Objective: a density of 4.702 g/cm³ ± 0.100 g/cm³ for BN (P-6m2), reached by adjusting the share of B replaced by Ga. Method: rev-vdW-DF2, run in Quantum ESPRESSO 7.5. The search is confined to 0, 33.3, 66.7, 83.3 and 100 %, since runs are possible at these settings only.

The initial calculation is made at 0 % and returns 2.320 g/cm³.

With 66.7 %, the next run gives 4.456 g/cm³. This follows from the first run, which used the outermost setting and returned a value that was too low, so only one side of the range was left to search.

Correct direction, insufficient step. Continuing to 83.3 % gives 4.771 g/cm³.

This is within tolerance of the target, and the search ends.